## A screen of point defects in crystals that contain sulfur for a chosen change in volume per atom

Among 10 point defects in crystals that contain sulfur, the workflow searches for one with a change in volume per atom of 1.46 % within 0.10 %. The change in volume per atom is obtained from PBE+D3(BJ) calculations in GPAW, one candidate at a time. Previous calculations have determined the distance to the site's neighbours of each candidate. These values are collected in the table below.

| candidate | crystal structure | defect | mean distance to neighbours (Å) |
|---|---|---|---|
| W3MoS8 | Pmm2 | P-doped, cell of 24 atoms | 2.4192 |
| BiSI | Pnma | Cl-doped, cell of 24 atoms | 2.8912 |
| TaMoSe2S2 | P3m1 | As-doped, −1.5% biaxial strain in the (0001) plane, cell of 24 atoms | 2.5410 |
| TaMoSe3S | P3m1 | 16.7% P | 2.4575 |
| GeSn4Se5S5 | P3m1 | 25% Bi | 2.8314 |
| WMo3S8 | P-6m2 | 12.5% Br | 2.6813 |
| TaNbS4 | P-6m2 | As-doped, cell of 24 atoms | 2.6067 |
| WS2 | P6_3/mmc | 25% As | 2.6693 |
| WMoSe2S2 | P3m1 | Ti-doped, cell of 24 atoms | 2.4585 |
| Mo4Se3S5 | P3m1 | Bi-doped, cell of 36 atoms | 2.8844 |

For point defects in crystals that contain sulfur, earlier results indicate that the change in volume per atom is mostly larger where the distance to the site's neighbours is larger. The search uses this to decide which candidate to try. The search begins with WMo3S8 with 12.5% Br, which gives 2.82 %. Since the value is too high, a candidate with a smaller distance to the site's neighbours is chosen next. This is As-doped TaMoSe2S2, whose distance to the site's neighbours is 2.5410 Å, and its result is −1.03 %. From the last two points, a straight line predicts a distance to the site's neighbours of roughly 2.6317 Å. The nearest remaining crystal is As-doped TaNbS4, with 2.6067 Å. It yields −1.04 %. The result for As-doped TaNbS4 moved away from the target, against the rule of thumb, so the distance to the site's neighbours is not all that decides the outcome. The search continues. Because the value is too low, the search turns to WS2 with 25% As, which has a larger distance to the site's neighbours (2.6693 Å). The calculation gives 1.44 %. With this result inside the tolerance, the crystal is identified, and the workflow stops after four runs.